Tuning the density of Co2Rh (P-3m1) by biaxial strain in the (0001) plane

This search determines the biaxial strain in the (0001) plane that brings the density of Co2Rh (P-3m1) to 10.347 g/cm³, within 0.020 g/cm³. Calculations use PBEsol and are performed in the unnamed code. Runs are available only at the following settings: -1, 0, +1 and +2 %.

Run 1, at −1 %: 10.641 g/cm³. As stretching a crystal usually lowers its density, a value that is too high indicates on which side to continue. The next run uses +1 % and yields 10.356 g/cm³. This is within the tolerance, and the search ends.